### A chosen transverse speed of sound sought among crystals of three elements

A crystal with a transverse speed of sound of 3.06 km/s, within 0.07 km/s, was sought among 14 crystals of three elements. The transverse speed of sound was calculated for one candidate after another with PBEsol in the unnamed plane-wave code.

The table below gives the volume per atom for each candidate, as obtained in earlier calculations.

| candidate | volume per atom (Å³) |
|---|---|
| HfSiO4 (Pmn2_1) | 10.12 |
| La3InO (Pm-3m) | 25.19 |
| YGa4N5 (C2/m) | 10.48 |
| In5As3P2 (R3m) | 27.04 |
| Ti3Al2Mo3 (R32) | 15.36 |
| InAg2Au (P-3m1) | 18.21 |
| Ca3SnSe4 (Pmmm) | 25.81 |
| Ti2AlPt (P3m1) | 15.73 |
| Ti3AlC (Pm-3m) | 14.20 |
| Ta3Ru2W (P4/mmm) | 15.85 |
| ZrNi2Sn (P6_3/mmc) | 15.56 |
| SrCa2O3 (Immm) | 15.51 |
| TiWC2 (Pmm2) | 10.41 |
| In2Ni3Sb (P6/mmm) | 16.76 |

Among crystals of three elements, earlier results indicate that the transverse speed of sound is mostly lower where the volume per atom is larger. This served as a guide in the search. For ZrNi2Sn, the first candidate, the transverse speed of sound came out as 2.86 km/s. Too low a result was obtained, and the next candidate, Ti3AlC, was picked for its smaller volume per atom of 14.20 Å³. Its result is 5.03 km/s. By a linear estimate through the last two results, the target lies at a volume per atom of about 15.43 Å³. Among the remaining candidates, Ti3Al2Mo3 is closest, at 15.36 Å³, and gave 3.04 km/s. The tolerance is met, so this is the crystal that was being looked for.